Here we're looking for the biaxial strain in the (001) plane that gives Ti2Cd (I4/mmm) a product of resistivity and mean free path of 18.474 ×10⁻¹⁶ Ω m², within 0.300 ×10⁻¹⁶ Ω m². The calculations are done with r2SCAN in the unnamed plane-wave code. The runs are limited to -0.8, 0, +0.8 and +1.6 %, with nothing in between.

The first run, at 0 %, gives 19.054 ×10⁻¹⁶ Ω m². We're over the target. To see which way things go, we try +0.8 %, and that gives 20.591 ×10⁻¹⁶ Ω m².

Wrong direction, so we go the other way, to -0.8 %, and get 17.789 ×10⁻¹⁶ Ω m². So the search ends without a match. The settings -0.8 % and 0 % sit next to each other and bracket 18.474 ×10⁻¹⁶ Ω m², yet both miss the tolerance. The best we have is 0 % with 19.054 ×10⁻¹⁶ Ω m², and interpolating linearly puts the target at roughly -0.37 %.